For LiCl (rock salt), the share of Cl replaced by Br is sought at which the volume per atom comes to 19.94 Å³, within 0.20 Å³. Each run is a calculation with PBEsol in SIESTA. The set of settings at which calculations were possible is limited to 0, 25, 50, 75 and 100 %.

The starting point is 75 %, for which the calculation returns 19.25 Å³. This falls below the target. A second calculation, at 25 %, is needed to determine the direction of change, and it gives 17.41 Å³.

A straight line through the preceding two runs meets the target at approximately 94 %. Since 100 % is the nearest setting available, the calculation is made there, giving 20.07 Å³. The result is therefore within the tolerance, and the search concludes.